We are looking for a crystal among 9 crystals of the WC type whose minimum optical phonon frequency is 165.27 cm⁻¹ to within 10.00 cm⁻¹. The minimum optical phonon frequency is calculated for one candidate after another, using SevenNet-l3i5 in SevenNet. For each candidate, the volume per atom is known from previous calculations. These values are collected here.

| candidate | volume per atom (Å³) |
|---|---|
| CoAg | 14.6 |
| AlRu | 14.3 |
| IrRu | 14.3 |
| AlCu | 13.5 |
| FeCo | 11.0 |
| RuSi | 13.4 |
| NbC | 11.7 |
| CoRh | 12.6 |
| TaN | 11.0 |

A useful guide here comes from earlier results for crystals of the WC type. In these, a larger volume per atom is mostly found together with a lower minimum optical phonon frequency, and we chose candidates accordingly. We begin the search with TaN and obtain a minimum optical phonon frequency of 388.10 cm⁻¹. Since we are above the target, we look for a larger volume per atom. For AlCu it is 13.5 Å³, and the result is 168.87 cm⁻¹. This crystal is therefore the one we set out to find, with 165.27 cm⁻¹ as the target, and no further candidates needed checking.